The biaxial strain in the (001) plane that gives KF (rock salt) a chosen mean nearest-neighbour distance

The question here is at which biaxial strain in the (001) plane the mean nearest-neighbour distance of KF (rock salt) reaches 2.6839 Å, within 0.0010 Å. It is answered with MACE-MPA-0 calculations in MACE 0.3.16. For this question the available runs cover 0, +0.8, +1.6 and +2.4 % only.

At +1.6 %, the starting point, the calculation yields 2.6930 Å.

This is too high, and since a single run does not show which way to go, a second one is made at +2.4 %, giving 2.6839 Å. This result lies within the tolerance, and the search ends.